At what strain along [001] under uniaxial stress is the transverse strain of Na2MoO4 (spinel) equal to -0.110 %, within 0.020 %? We answer with r2SCAN runs in the unnamed plane-wave code. We may compute the crystal at -1, -0.5, +0.5 and +1 % and at no other setting.

A first run at +1 % yields -0.224 %.

Because a crystal that is stretched in one direction usually shrinks across it, a result that is too low calls for +0.5 % next. It gives -0.114 %.

So the setting sought is +0.5 %, where the value is -0.114 %. It took two runs to reach -0.110 %.